The biaxial strain in the (0001) plane at which AlBN2 (P3m1) reaches a target strain normal to the plane

We determine the biaxial strain in the (0001) plane at which AlBN2 (P3m1) has a strain normal to the plane of -0.36 %. The tolerance is 0.07 %. Calculations use PET-OMat-S as implemented in UPET 0.3.1. Calculations are available only at -3, -1.5, +1.5 and +3 %.

We start at -3 %. This gives 0.66 %. The current result is too high. It is known that a crystal that is stretched in a plane usually gets thinner across it. This points to +1.5 %, which yields -0.37 %.

The target, -0.36 %, is thus met within the tolerance. In total the search took two runs. The exact value -0.36 % corresponds to roughly +1.46 %, by interpolation between the runs.